**Finding the thickness of a film with (111) faces that gives Al3Ni (Cu3Au type) a chosen work function**

This section describes a search for the thickness of a film with (111) faces that brings the work function of Al3Ni (Cu3Au type) to 4.290 eV, within a tolerance of 0.009 eV. All runs used r2SCAN+rVV10 in VASP 6.6.1. All structures were taken from an earlier relaxation with PBE. Only the settings 6.7, 8.9, 11.1 and 13.3 Å are accessible in these calculations.

The first run, at 13.3 Å, gives 4.110 eV.

Because the first run was made at an extreme setting and its value came out too low, the search can move in one direction only. With 11.1 Å, the result is 4.171 eV.

The value approached the target without reaching it, so the next run is further along, at 8.9 Å. This yields 4.254 eV.

This moved toward the target but fell short of it. Going further, to 6.7 Å, gives 4.296 eV.

This is within the tolerance of the target, and the search ends here.